The strain normal to the plane of In4SeSO4 (P-6m2) is to be brought to -0.92 % (tolerance 0.10 %) by varying the biaxial strain in the (0001) plane. Each run uses AM05 in SIESTA. Runs can be set up at -1, -0.5, +0.5 and +1 %. Intermediate settings are not possible.

The first calculation, at +0.5 %, yields -0.47 %. So far the value is too high. The next run uses +1 %, chosen because a crystal that is stretched in a plane usually gets thinner across it. It gives -0.92 %. That meets the target -0.92 % within tolerance. Search stopped after two runs.